Searching crystals that contain indium for a set band gap

We searched 13 crystals that contain indium for a band gap of 1.063 eV within 0.090 eV, running BLYP in Quantum ESPRESSO on one candidate at a time. The geometries used here came from an earlier relaxation with PBEsol. The table gives the mean atomic mass of each candidate, known in advance.

\begin{tabular}{lrr}
\hline
candidate & structure & mean atomic mass (u) \\
\hline
AlIn3O6 & R3 & 47 \\
Y3Al2InN6 & P3m1 & 43 \\
Al2GaInN4 & P3m1 & 37 \\
GaInO3 & R3c & 47 \\
GaInBiAs & Pmm2 & 117 \\
InCo2As & P2\_1 & 77 \\
ScInO3 & C2/m & 42 \\
NaInICl & P4/mmm & 75 \\
ScIn3O6 & R3 & 49 \\
Al2GaIn2P5 & Cm & 51 \\
In2AgSn2 & Fmm2 & 115 \\
InAg & P-3m1 & 111 \\
In2O3 & R-3c & 56 \\
\hline
\end{tabular}

In earlier results for crystals that contain indium, the band gap was mostly smaller when the mean atomic mass was higher. The candidates were chosen with this in mind.

For the first candidate, ScIn3O6, the band gap came out as 2.280 eV. To bring the value down, we picked NaInICl, with a higher mean atomic mass of 75 u, and obtained 1.081 eV. This was the crystal the search had been looking for, found after two runs.